Biaxial strain in the (001) plane as a means of setting the volume per atom of CrCoNi2B4 (Pm)

The aim is to find the biaxial strain in the (001) plane that brings the volume per atom of CrCoNi2B4 (Pm) to 8.146 Å³ with a tolerance of 0.010 Å³. Calculations are carried out at the PBE level in VASP. Runs are available exclusively at -1.5, -0.75, 0, +0.75 and +1.5 %, and no intermediate settings were examined.

A first run is performed at -1.5 % and gives 8.005 Å³. The present value is too low. Because stretching a crystal usually gives it more volume, the appropriate next setting is 0 %, and this yields 8.099 Å³.

A straight line through the last two runs reaches the target at approximately +0.75 %. The nearest available setting, +0.75 %, gives 8.147 Å³. Agreement with 8.146 Å³ is thus achieved within the tolerance, concluding the search after three runs.